Target: a strain normal to the plane of 0.9 % (tolerance 0.2 %) for GaSe (R3m), to be reached by adjusting the biaxial strain in the (0001) plane. Method PET-OMat-S+D3(BJ), code UPET. Calculations are limited to -3, -1.5, +1.5 and +3 %.

The first run, at −3 %, gives 1.4 %. Value too high. The correction follows from the fact that a crystal that is stretched in a plane usually gets thinner across it, so −1.5 % is run next and gives 0.8 %. This is within the tolerance, and the search ends after two runs.